Picking one of the crystals of space group I4/mmm by its Young's modulus

The question was which of 12 crystals of space group I4/mmm had a Young's modulus of 32.6 GPa, within 7.0 GPa. I calculated the Young's modulus for one candidate at a time with PET-OMat-S in UPET 0.3.1. For each candidate, the mean nearest-neighbour distance from earlier calculations is shown in the table.

\begin{tabular}{lr}
\hline
candidate & mean nearest-neighbour distance (Å) \\
\hline
FeCo2Ni2 & 2.4665 \\
NiCuSn & 2.5620 \\
AlCuPd2 & 2.6438 \\
YScGe & 2.9553 \\
Ru8W & 2.6883 \\
Na6SeS2 & 2.8709 \\
MnFe3Pd4 & 2.6936 \\
InCuAu2 & 2.8786 \\
Al2Ni5Pd & 2.5453 \\
Mn2FeCoNi10Pd2 & 2.4914 \\
GdV2Ge2 & 2.6362 \\
Al2CoNi5 & 2.5101 \\
\hline
\end{tabular}

For crystals of space group I4/mmm, a larger mean nearest-neighbour distance had mostly gone with a lower Young's modulus in earlier results. I chose candidates with that in mind.

1. The search began with Mn2FeCoNi10Pd2, for which I got 219.6 GPa.
2. The result was above the target, so the next candidate needed a larger mean nearest-neighbour distance. I chose InCuAu2 (2.8786 Å), which gave 36.1 GPa.

Since that was close enough to 32.6 GPa, this crystal was the one sought.